At which biaxial strain in the (001) plane does the band gap of Zn2TeS (P-4m2) come to 0.847 eV, within 0.004 eV? This is determined here by calculations with PBEsol, carried out in Quantum ESPRESSO. Runs can be performed at -3, -2, -1 and 0 %, and at no settings in between.

The first run, at -3 %, gives 0.793 eV.

The opening run sat at one end of the available settings, and the value it produced was too low. The remaining candidates all lie on one side, so -2 % comes next. Its result is 0.823 eV.

According to a straight line through the previous two runs, the target lies at about -1.2 %. At -1 %, the setting closest to this, the calculation gives 0.849 eV.

This is within the tolerance of the target, so the search ends here.

For reference, the runs described so far are listed below in the order of calculation.

| strain (%) | band gap (eV) |
|---|---|
| -3 | 0.793 |
| -2 | 0.823 |
| -1 | 0.849 |